The question is which of 11 elemental crystals has an elastic constant C11 of 41 GPa, within 10 GPa. The elastic constant C11 is calculated for one candidate at a time with WC in SIESTA 5.4.2.

Earlier calculations provide the mean nearest-neighbour distance for all candidates. These values are collected below.

| candidate | structure | mean nearest-neighbour distance (Å) |
|---|---|---|
| Rh | fcc | 2.6825 |
| Cd | fcc | 3.0832 |
| Ag | P6_3/mmc | 2.8742 |
| Na | I4/mmm | 3.6163 |
| Sn | I4/mmm | 3.3017 |
| Pd | P6_3/mmc | 2.7411 |
| In | I4/mmm | 3.3009 |
| Mg | I4/mmm | 3.0856 |
| Ta | bcc | 2.8438 |
| Se | P3_221 | 2.5054 |
| In | fcc | 3.3262 |

Within elemental crystals, those with a larger mean nearest-neighbour distance have in earlier results mostly shown a lower elastic constant C11. The next candidate is chosen with this in mind.

The search begins with Rh. Its elastic constant C11 is 459 GPa.

Too high a result calls for a larger mean nearest-neighbour distance. The candidate Na, at 3.6163 Å, gives 12 GPa.

This is too low, so a crystal with a smaller mean nearest-neighbour distance is taken next: Sn, with a mean nearest-neighbour distance of 3.3017 Å. It gives 62 GPa.

By a linear estimate, the target corresponds to a mean nearest-neighbour distance of about 3.4338 Å. The candidate nearest to this, In (fcc) at 3.3262 Å, yields 41 GPa.

The crystal thus meets the target of 41 GPa, and no further candidate is examined.